**Adjustment of the thickness of a film with (101) faces to reach a chosen mean nearest-neighbour distance for RhPb2 (I4/mcm)**

At what thickness of a film with (101) faces does the mean nearest-neighbour distance of RhPb2 (I4/mcm) reach 2.747 Å, to within 0.002 Å? This is answered with a series of r2SCAN calculations in VASP. The permitted settings are fixed at 4.4, 6.6, 8.8 and 11 Å, and no other values can be requested.

At 11 Å, the initial run yields 2.793 Å. The first run used a setting at the end of the available range, and its result was too high. Only settings on one side therefore remain, and the next to try is 8.8 Å, which gives 2.779 Å. This moves towards the target without reaching it. Continuing in the same direction, 4.4 Å gives 2.746 Å. This meets the target of 2.747 Å within the tolerance, which concludes the search.

The following table records each of the runs in turn, from first to last.

| thickness (Å) | mean nearest-neighbour distance (Å) |
|---|---|
| 11 | 2.793 |
| 8.8 | 2.779 |
| 4.4 | 2.746 |